### Finding the biaxial strain in the (001) plane that gives Ca2ZnN2 (I4/mmm) a chosen volume per atom

I wanted to know at which biaxial strain in the (001) plane the volume per atom of Ca2ZnN2 (I4/mmm) reaches 16.910 Å³, within 0.030 Å³. I answered this with calculations using PBE in CP2K. My runs can be set up at -0.8, 0, +0.8 and +1.6 % and nowhere else.

At 0 %, the first run gives 16.461 Å³.

So far the value is too low. Since stretching a crystal usually gives it more volume, I moved to +1.6 %, which gives 16.898 Å³.

This meets the target: at +1.6 % the result is 16.898 Å³, after two runs in all.